The 9 films with (111) faces are searched for a surface energy of 0.901 J/m², within 0.070 J/m², by calculating one candidate at a time with LDA in Quantum ESPRESSO. The table lists the mean nearest-neighbour distance of each candidate, as obtained in earlier calculations.

| candidate | crystal structure | film | mean nearest-neighbour distance (Å) |
|---|---|---|---|
| ZnPt3(111) | Cu3Au type | 4.5 Å | 2.67 |
| Al(111) | fcc | 7.0 Å | 2.80 |
| Au(111) | fcc | 11.7 Å | 2.85 |
| Nb(111) | bcc | 7.5 Å | 2.65 |
| Ag3Hg(111) | Cu3Au type | 4.7 Å | 2.84 |
| Ni(111) | fcc | 9.9 Å | 2.41 |
| Al2Ru(111) | antifluorite | 13.3 Å | 2.45 |
| In(111) | fcc | 10.7 Å | 3.19 |
| FeNi3(111) | Cu3Au type | 4.0 Å | 2.36 |

Earlier results for films with (111) faces show that a larger mean nearest-neighbour distance mostly goes with a lower surface energy. This guides the choice among the candidates.

In(111) comes first and gives 0.437 J/m². Too low, hence a smaller mean nearest-neighbour distance. Ag3Hg(111), at 2.84 Å, gives 0.935 J/m². The result is within the tolerance, and this crystal is the one sought.